This section determines the thickness of a film with (100) faces at which the mean nearest-neighbour distance of Sc4AlN5 (C2/m) reaches 2.0486 Å, within 0.0070 Å, using PBE calculations in Quantum ESPRESSO 7.5. Calculations are available only at the settings 4.5, 9.1, 13.6 and 18.2 Å.

Starting at 18.2 Å, the calculation returns 2.1160 Å. The value from the first run, made at the end of the available range, is too high. The search accordingly moves to the settings that remain on one side, beginning with 13.6 Å, which gives 2.0954 Å. Continuing in the same direction, the next run at 4.5 Å gives 1.9698 Å. The target lies between the results at 4.5 Å and 13.6 Å, so the next run is made at 9.1 Å, between them. It gives 2.0478 Å. This is within the tolerance, and the search ends after four runs.